Question: which of 9 point defects in crystals that contain aluminium has a maximum gap near the Fermi level of 1.34 eV, within 0.07 eV? The maximum gap near the Fermi level is calculated with r2SCAN in VASP, one candidate at a time. Distance to the site's neighbours for each candidate, from earlier calculations:

| candidate | crystal structure | defect | mean distance to neighbours (Å) |
|---|---|---|---|
| AlIn2Sb3 | I-4m2 | S-doped, cell of 30 atoms | 2.69 |
| AlGa3P2N2 | Cm | S-doped, cell of 32 atoms | 2.39 |
| LaY2AlO6 | R3 | 16.7% N | 2.26 |
| Al2Ga4As3P3 | Pm | Sn-doped, cell of 24 atoms | 2.58 |
| Al2In3As3P2 | Cm | 16.7% S | 2.53 |
| Al3InP4 | P-4m2 | Pb-doped, cell of 32 atoms | 2.68 |
| Al2InN3 | P3m1 | 25% Sn | 2.09 |
| YSc2Al2N5 | R3m | O-doped, cell of 40 atoms | 2.24 |
| ScAl2N3 | Cm | 8.33% C | 2.04 |

For point defects in crystals that contain aluminium, earlier results indicate that the maximum gap near the Fermi level is mostly smaller where the distance to the site's neighbours is larger. The search uses this to decide which candidate to try.

1. O-doped YSc2Al2N5 is calculated first. It gives 0.76 eV.
2. That is too low. So the next candidate has a smaller distance to the site's neighbours: ScAl2N3 with 8.33% C, with 2.04 Å. It gives 2.19 eV.
3. A straight line through the last two points meets the target near a distance to the site's neighbours of 2.16 Å. Among those left, Al2InN3 with 25% Sn is nearest with 2.09 Å. Its result is 1.55 eV.

Status: no match. Expected distance to the site's neighbours range: 2.09 Å to 2.24 Å, from the results so far and the search rule. Untried candidates in this range: none. Closest result: Al2InN3 with 25% Sn, with 1.55 eV.